It is asked at which biaxial strain in the (0001) plane the density of Zr2Ti5C3N4 (R3m) reaches 5.904 g/cm³, within 0.010 g/cm³. The question is answered by calculations with PBEsol in Quantum ESPRESSO. The settings open to calculation are restricted to -1.2, 0, +1.2 and +2.4 %.

At -1.2 %, the first run yields 6.001 g/cm³. Because the current result is too high and stretching a crystal usually lowers its density, the search proceeds to +1.2 %. The value found there is 5.810 g/cm³. A linear estimate from the last two runs places the target at about 0.0 %. The run is therefore made at 0 %, the nearest available setting, and yields 5.905 g/cm³. This is within the tolerance, and the search ends.